**Which pressure gives WSnO5 (I4mm) the mean nearest-neighbour distance we want?**

Using PBE in the unnamed plane-wave code, I look for the pressure at which the mean nearest-neighbour distance of WSnO5 (I4mm) equals 1.8351 Å, within 0.0030 Å. Keep in mind that the calculations cover just 0, 3, 6 and 12 GPa. Values in between were not computed.

I begin with 0 GPa, which yields 1.8666 Å. The current result is too high. I use the fact that pressure usually brings the atoms closer together to choose the side, and run 3 GPa. The result is 1.8558 Å. The linear estimate from the last two runs is about 8.7 GPa. I use 6 GPa, the nearest available setting, which gives 1.8459 Å. I fit a straight line to the last two runs and read off about 9.3 GPa. The run at 12 GPa, the nearest available setting, gives 1.8290 Å. No setting reaches the target within the tolerance. The neighbouring settings 6 GPa and 12 GPa give results on either side of 1.8351 Å, but neither is close enough. The closest is 12 GPa, with 1.8290 Å. A straight line between the two results reaches 1.8351 Å at about 9.8 GPa.